Calculations with PBEsol in the unnamed plane-wave code are used to identify which of 8 crystals with the spinel structure has an elastic constant C44 of 34.05 GPa, within 2.00 GPa. The candidates are treated one at a time.

For each candidate, the volume per atom has been obtained in earlier calculations. These values are as follows.

```
candidate  volume per atom (Å³)
In2NiS4                  19.910
Cr2CdSe4                 21.726
Cr2CdO4                  11.252
Cr2CdS4                  18.674
Cr2CdTe4                 27.032
ZnIn2O4                  12.685
Sc2ZnO4                  11.732
TiFe2O4                  10.561
```

For crystals with the spinel structure, earlier results indicate that the elastic constant C44 is mostly lower where the volume per atom is larger. The choice of the next candidate follows this.

The first candidate is Cr2CdTe4, whose elastic constant C44 comes out as 23.87 GPa.

As the value falls short of the target, the next candidate is chosen with a smaller volume per atom. This is In2NiS4 (19.910 Å³), which yields 32.35 GPa.

This identifies the crystal sought, after two runs.